Biaxial strain in the (0001) plane as a control on the density of GaInAs2 (R3m)

At which biaxial strain in the (0001) plane does the density of GaInAs2 (R3m) come to 5.564 g/cm³, within 0.020 g/cm³? We answer this with PBEsol calculations in GPAW 26.7.0. Runs are available at -2, -1, 0, +1 and +2 % and at no other setting.

The first run, at 0 %, gives 5.437 g/cm³.

The value so far is too low. Since stretching a crystal usually lowers its density, the search moves to -1 %, which gives 5.516 g/cm³.

From the last two runs, a linear estimate puts the target at about -1.6 %. The run at -2 %, the nearest available setting, returns 5.596 g/cm³.

Settings -2 % and -1 % are neighbours, and their results enclose the target of 5.564 g/cm³. Neither result lies within the tolerance, so the search stops without a match. The nearest result belongs to -2 % (5.596 g/cm³), and a straight line between the two reaches 5.564 g/cm³ at roughly -1.6 %.